Screening crystals that contain sulfur by mean nearest-neighbour distance

The aim is a crystal with a mean nearest-neighbour distance of 2.785 Å, within 0.010 Å, chosen from 11 crystals that contain sulfur. Candidates are calculated one by one with PET-OMat-S+D3(BJ) in UPET.

The table below lists the mean atomic mass of each candidate, which is already known.

```
candidate,structure,mean atomic mass (u)
Cd4TeSeS2,Cm,90
MgZn3Se2S2,Fmm2,55
SiSnSe2S2,Pm,61
HfSnS4,P3m1,71
YBiSe2S,R3m,98
Zn2SeS,Cm,60
Ag2S,Cmcm,83
AlGaIn2S6,R3,52
ZrSeS,C2/m,67
Ga4Te2SeS,Cm,81
As2H2C9S2Cl2,P-1,23
```

I rely on a pattern seen earlier for crystals that contain sulfur: those with a higher mean atomic mass mostly show a larger mean nearest-neighbour distance.

1. My first choice is ZrSeS, with a result of 2.594 Å.
2. The value falls short, so I look for a higher mean atomic mass and pick Ga4Te2SeS, at 81 u. Its result is 2.475 Å.
3. The result for Ga4Te2SeS moved away from the target, against the rule of thumb, so the mean atomic mass is not all that matters. I carry on with the search. Since the value lies below the target, I choose a crystal with a higher mean atomic mass. This is Cd4TeSeS2 (90 u), which gives 2.598 Å.
4. Too low, then. I move to YBiSe2S, whose mean atomic mass is higher at 98 u, and get 2.783 Å.

The result lies within the tolerance of the target, which makes this the crystal I wanted.